This section finds the biaxial strain in its plane giving TaInPCl (single layer) a mean nearest-neighbour distance of 2.5835 Å, within 0.0008 Å, using MACE-MPA-0 calculations in MACE 0.3.16. The data set contains runs at -1.5, 0, +1.5 and +3 % and at no other settings.

The first run, at 0 %, gives 2.5784 Å.

+3 % is chosen next. The value so far is too low, and stretching a crystal usually moves its atoms apart. The run with +3 % gives 2.5914 Å.

Fitting a straight line to the last two results puts the target near +1.2 %. The run at +1.5 %, the closest available setting, gives 2.5836 Å.

That lies within the tolerance, so no further runs are made.

The following table lists every run described above, in order of execution.

<table>
<tr><th>strain (%)</th><th>mean nearest-neighbour distance (Å)</th></tr>
<tr><td>0</td><td>2.5784</td></tr>
<tr><td>3</td><td>2.5914</td></tr>
<tr><td>1.5</td><td>2.5836</td></tr>
</table>